Using GPAW 26.7.0 with PBEsol, runs at several values of the share of Si replaced by Ge are made until the mean nearest-neighbour distance of Si3N4 (Fd-3m) is within 0.004 Å of 1.911 Å. Runs are available only at the following settings: 0, 33.3, 66.7, 83.3 and 100 %.

A first run at 0 % yields 1.811 Å. The search started at one end of the range of settings. That first value was too low, so the search has to head the other way. Trying 33.3 % gives 1.880 Å. Going the same way a bit further, the run at 83.3 % gives 1.913 Å. The result lies within the tolerance, and the search is finished.